# The surface energy across films with (110) faces that contain silver: a search for a set value

This search looks for a crystal with a surface energy of 0.78 J/m², within 0.03 J/m², among 12 films with (110) faces that contain silver. Each candidate is calculated separately with EAM as implemented in LAMMPS. The mean nearest-neighbour distance of each candidate is known from earlier calculations and is listed below.

<table>
<tr><th>candidate</th><th>crystal structure</th><th>film</th><th>mean nearest-neighbour distance (Å)</th></tr>
<tr><td>Co2Ag(110)</td><td>I4/mmm</td><td>3.8 Å</td><td>2.48</td></tr>
<tr><td>Ag(110)</td><td>fcc</td><td>10.0 Å</td><td>2.84</td></tr>
<tr><td>AlCoAgPt(110)</td><td>F-43m</td><td>6.4 Å</td><td>2.54</td></tr>
<tr><td>NiAg3(110)</td><td>P4/mmm</td><td>6.0 Å</td><td>2.66</td></tr>
<tr><td>CoCu2Ag(110)</td><td>P4/mmm</td><td>5.7 Å</td><td>2.53</td></tr>
<tr><td>Al5NiAg2(110)</td><td>Pmm2</td><td>7.0 Å</td><td>2.73</td></tr>
<tr><td>Al3Ag(110)</td><td>P2/c</td><td>14.3 Å</td><td>2.81</td></tr>
<tr><td>NiCu2Ag(110)</td><td>P4mm</td><td>3.8 Å</td><td>2.51</td></tr>
<tr><td>NiAg2Pd(110)</td><td>Pmmm</td><td>4.6 Å</td><td>2.59</td></tr>
<tr><td>CuAg(110)</td><td>P4/nmm</td><td>7.9 Å</td><td>2.57</td></tr>
<tr><td>AgPb(110)</td><td>CsCl type</td><td>15.5 Å</td><td>3.04</td></tr>
<tr><td>AgAu(110)</td><td>P4/mmm</td><td>8.2 Å</td><td>2.77</td></tr>
</table>

Among films with (110) faces that contain silver, a larger mean nearest-neighbour distance has in earlier results mostly gone with a lower surface energy, and the choice is made accordingly.

The search begins with AgPb(110), which gives 0.52 J/m².

The result is too low. The next candidate therefore has a smaller mean nearest-neighbour distance: Ag(110), at 2.84 Å, which gives 0.76 J/m².

With this result the target of 0.78 J/m² is met within the tolerance, and the search among the crystals ends here.